Which of 12 crystals of three elements has a Young's modulus of 46.6 GPa, within 9.0 GPa? The Young's modulus is calculated for one candidate at a time, with PBE in VASP.

Each candidate has a known volume per atom from earlier calculations. See the table.

```
candidate                  volume per atom (Å³)
Cs4I3Br (Im-3m)                            49.0
Ga5InP6 (Cm)                               21.7
GaIn2N3 (P-3m1)                            11.9
ZrSiO (P4/nmm)                             13.4
Al4SbAs3 (Amm2)                            25.2
Mg8SiGe3 (Pm-3m)                           21.8
ZrTi2N3 (Immm)                             10.5
Al4As3P (I-42m)                            22.8
Y2CdSe4 (spinel)                           29.4
MgHg4S5 (R3m)                              26.2
CsCaF3 (cubic perovskite)                  19.3
NiBiO3 (R3c)                               11.7
```

For crystals of three elements, those with a larger volume per atom mostly have a lower Young's modulus. This guides the choice.

Start with ZrTi2N3. The result is 399.9 GPa. Above the target. The next candidate, Cs4I3Br, has a larger volume per atom of 49.0 Å³. It gives 14.4 GPa. This is too low, so we need a smaller volume per atom. MgHg4S5 has 26.2 Å³. Its result is 43.5 GPa. The result meets 46.6 GPa. This is the crystal we sought, found after three runs.